The aim was to find, among 10 crystals that contain cadmium, a crystal whose effective hole mass equals 2.9 mₑ to within 0.1 mₑ. Each candidate was calculated in turn using r2SCAN in VASP.

The table below gives the band gap of every candidate as known from previous calculations.

```
candidate      structure  band gap (eV)
Cd2SeS             P-4m2           1.21
Mg2Cd3Hg3Te8        P222           0.87
Mg3Zn3Cd2O8           Cm           1.05
AlCd2AgS4          I-42m           1.78
Zn4Cd3O7            Imm2           0.44
RbCdP             P4/nmm           0.94
Cd4HgTe5             I-4           0.80
BaSrCdP2          Cmc2_1           1.26
Cd3HgTe4             R3m           0.51
Sr4MgCdSi4O14        P-4           4.52
```

Among crystals that contain cadmium, earlier results show that a larger band gap generally goes with a larger effective hole mass. This trend guided the choice of candidates.

The first candidate, Cd3HgTe4, gave an effective hole mass of 0.1 mₑ. Since the value was too low, Sr4MgCdSi4O14 was calculated next, its band gap of 4.52 eV being larger. The result was 2.9 mₑ. As the value lies within the tolerance, this is the crystal sought, found after two runs.